Using the unnamed code with r2SCAN, I determine at which biaxial strain in the (0001) plane the c-axis Drude plasma energy of Ga3Pt2 (P-3m1) is 4.06 eV, to within 0.02 eV. My calculations are restricted to the settings -0.75, 0, +0.75 and +1.5 %, so I cannot evaluate any value in between.

Run 1 is at +1.5 %. It gives 4.43 eV. I began at the extreme setting of the range. That result was above the target, which leaves only the settings on one side. With +0.75 % I get 4.30 eV.

A straight line through the last two runs reaches the target at about -0.63 %. The nearest available setting is -0.75 %, which gives 3.93 eV. The linear estimate from the last two runs is about -0.22 %. The closest setting is 0 %. It gives 4.06 eV. This is close enough to 4.06 eV, so no further run is needed.

Below, the runs described in this protocol are given in the order in which I made them.

| strain (%) | c-axis Drude plasma energy (eV) |
|---|---|
| 1.5 | 4.43 |
| 0.75 | 4.30 |
| -0.75 | 3.93 |
| 0 | 4.06 |